### Screening films that contain arsenic for a target electron affinity

I looked for an electron affinity of 4.308 eV, within 0.030 eV, among 12 films that contain arsenic. Each candidate was calculated in turn, using SCAN in VASP 6.6.1. All crystal structures come from an earlier relaxation with PBE. The table lists the band gap of every candidate. These values come from earlier calculations.

| candidate | crystal structure | film | band gap (eV) |
|---|---|---|---|
| Al2BAs3(11-20) | P3m1 | 7.7 Å | 1.095 |
| AlInSbAs(11-20) | R3m | 8.8 Å | 1.117 |
| InAs(110) | zinc blende | 10.9 Å | 0.748 |
| AlInAs2(11-20) | R3m | 8.4 Å | 1.475 |
| AlGaInAs3(11-20) | P3m1 | 10.4 Å | 1.113 |
| AlGa2Sb2As(100) | Imm2 | 4.3 Å | 0.915 |
| GaInSbAs(11-20) | P3m1 | 8.7 Å | 1.100 |
| Al2SbAs(11-20) | R3m | 6.3 Å | 0.246 |
| BeSnAs2(11-20) | R3m | 8.0 Å | 0.503 |
| GaInAsP(11-20) | R3m | 6.2 Å | 0.721 |
| GaIn4As5(100) | Imm2 | 8.6 Å | 1.023 |
| Ga5Sb2As3(010) | Cm | 8.4 Å | 0.970 |

Earlier results help here. For films that contain arsenic, those with a larger band gap mostly show a smaller electron affinity. So the band gap guides the search.

The first run was for AlInSbAs(11-20). It gave an electron affinity of 4.013 eV.

Too low. Next was AlGa2Sb2As(100), with a smaller band gap of 0.915 eV. The result was 4.170 eV.

A straight line through the two latest results hits the target at a band gap of about 0.737 eV. The best match left is InAs(110), at 0.748 eV, and it gave 4.300 eV.

This one fits, so I stopped here.